We want the volume per atom of WSiC2 (Pmn2_1) to be 11.768 Å³, within 0.010 Å³. The question is which biaxial strain in the (010) plane gives this. Calculations with PBEsol in VASP 6.6.1 answer it. The runs can be done at 0, +0.75, +1.5 and +2.25 %. No other settings are possible.

The first run is at 0 %. It gives 11.480 Å³. We have a value that is too low. It is known that stretching a crystal usually gives it more volume. This points to +0.75 % as the next setting. That run gives 11.575 Å³. Fit a straight line to the last two points. The target falls at about +2.27 %. So the next run is at +2.25 %. It gives 11.766 Å³. The result lies within the tolerance. We are done after three runs.